Which pressure brings the maximum zone-centre phonon frequency without LO shift of CsBr (CsCl type) to 91.08 cm⁻¹, within 3.00 cm⁻¹? PBEsol calculations in VASP give the answer. Calculations can be done at 0, 2, 4 and 8 GPa and at no other settings.

Starting at 0 GPa gives 69.08 cm⁻¹.

The opening run took the outermost setting and fell short of the target. This leaves a single direction open. Moving to 4 GPa gives 105.39 cm⁻¹.

The linear estimate from the last two runs is about 2.4 GPa, so the next run is at 2 GPa, the nearest setting: 90.73 cm⁻¹.

The target, 91.08 cm⁻¹, is reached within tolerance, so the search ends here after three runs.